### Which of the crystals of space group P3m1 reaches the wanted density

Out of 14 crystals of space group P3m1, one with a density of 4.880 g/cm³ is sought, within 0.200 g/cm³. Each candidate is calculated in turn with SevenNet-0 in SevenNet 0.13.0.

For each candidate, the mean atomic mass is already available:

```
candidate    mean atomic mass (u)
FeCo4Ni                      58.4
BaSiCO                       48.4
Al2GaN3                      27.6
GaAlAs2                      61.6
MgZn5Cd2O8                   44.0
Zr4Hf2B5C                    65.7
Y2Al5BN8                     27.2
Ni3Si5Sb                     48.7
AlGaIn2As4                   78.3
LuScO3                       53.6
Ge2Sn4Te5Se                 111.4
MgGeN2                       31.2
Nb2WCN2                      68.3
Si3SnC2                      37.8
```

Among crystals of space group P3m1, a higher mean atomic mass mostly goes with a higher density, according to earlier results. The search uses this as a guide.

The search starts with Y2Al5BN8, which gives 3.795 g/cm³. Since the value is too low, Si3SnC2 is chosen next for its higher mean atomic mass, 37.8 u. It gives 4.033 g/cm³. A linear estimate through the last two points gives a mean atomic mass of about 75.5 u. The nearest candidate still untried is AlGaIn2As4, at 78.3 u, and it gives 4.885 g/cm³. This crystal meets the target, which ends the search after three runs.